Target: an effective hole mass of 2.492 mₑ (tolerance 0.030 mₑ) for HfTiO4 (Pmmm), to be reached by adjusting the strain along [100] under uniaxial stress. Method r2SCAN, code VASP. Only the settings -3.6, -2.4, -1.2 and 0 % are available for runs.

A first calculation at 0 % yields 2.134 mₑ. Too low at the extreme setting, so the next run moves inward. At -1.2 % the result is 2.283 mₑ. A straight line through the last two runs reaches the target at about -2.9 %. The nearest available setting is -2.4 %, which gives 2.503 mₑ. This matches the target within tolerance. Three runs in total.